## Searching crystals of three elements for a target elastic constant C11

Among 13 crystals of three elements, the question is which has an elastic constant C11 of 110.96 GPa, within 9.00 GPa. To answer it, candidates are calculated in turn with PBEsol in CP2K.

The following table collects the volume per atom of the candidates from earlier calculations.

```
candidate                  volume per atom (Å³)
Ba3ZnO (Pm-3m)                             32.5
CsNbO3 (P4mm)                              18.0
SrPtSi3 (I4mm)                             18.3
SrSnO3 (cubic perovskite)                  13.9
ZrSO (P2_13)                               15.4
KLi2Sb (Heusler)                           23.2
LaTlSe2 (R-3m)                             31.4
LaTeF (P4/nmm)                             23.3
Pb2SbCl (P3m1)                             37.0
CaIr2As2 (I4/mmm)                          18.9
SrTiO3 (cubic perovskite)                  11.9
Mg3PCl3 (Pm-3m)                            20.1
BaSiO3 (cubic perovskite)                  11.1
```

For crystals of three elements, previous results suggest a simple guide: where the volume per atom is larger, the elastic constant C11 is mostly lower. The candidates are picked with this in mind.

For KLi2Sb, the first candidate, the calculated elastic constant C11 is 55.92 GPa.

The value is too low. A smaller volume per atom should help, so CaIr2As2 (18.9 Å³) is next. Its result is 196.60 GPa.

A linear estimate from the last two results places the target near a volume per atom of 21.5 Å³. The closest remaining candidate is Mg3PCl3, at 20.1 Å³. It gives 110.68 GPa.

This is close enough to 110.96 GPa, so this crystal is the answer to the search.